Finding a crystal with a chosen volume per atom among crystals that contain lead

This entry searches 11 crystals that contain lead for a volume per atom of 13.2 Å³. A deviation of 0.7 Å³ is accepted. Each candidate is calculated in turn with PBEsol in VASP 6.6.1.

Already known for all candidates is the mean atomic mass. It appears in the table.

<table>
<tr><th>candidate</th><th>structure</th><th>mean atomic mass (u)</th></tr>
<tr><td>BaZrPb2S7</td><td>Imma</td><td>78.9</td></tr>
<tr><td>Si8GePb3</td><td>Cm</td><td>76.6</td></tr>
<tr><td>Pt2PbO3</td><td>Cmmm</td><td>107.6</td></tr>
<tr><td>CdPbSeS</td><td>P3m1</td><td>107.7</td></tr>
<tr><td>ZrCu2PbTe4</td><td>Pm</td><td>117.0</td></tr>
<tr><td>Ge2SnPb4C3</td><td>P3m1</td><td>112.9</td></tr>
<tr><td>SrSnPb</td><td>P6_3/mmc</td><td>137.8</td></tr>
<tr><td>WGe2PbO8</td><td>Cmm2</td><td>55.4</td></tr>
<tr><td>MnCo3Ge3Pb</td><td>R3</td><td>82.1</td></tr>
<tr><td>MgPb3Se4</td><td>Pm-3m</td><td>120.2</td></tr>
<tr><td>HfTiPb2O6</td><td>P4mm</td><td>73.7</td></tr>
</table>

Earlier results for crystals that contain lead show a trend. Those with a higher mean atomic mass mostly have a larger volume per atom. This guides the choice of candidate. The calculation for MgPb3Se4 comes first. Its volume per atom is 26.8 Å³. The value is too high. The search moves to a lower mean atomic mass. For Si8GePb3, with 76.6 u, the result is 24.4 Å³. The target is lower. Hence WGe2PbO8 is tried, whose mean atomic mass is lower at 55.4 u. Its value is 11.5 Å³. This is below the target. The next candidate should have a higher mean atomic mass. The choice is HfTiPb2O6 (73.7 u), which gives 13.3 Å³. With this result the search is complete after four runs. This crystal is the answer.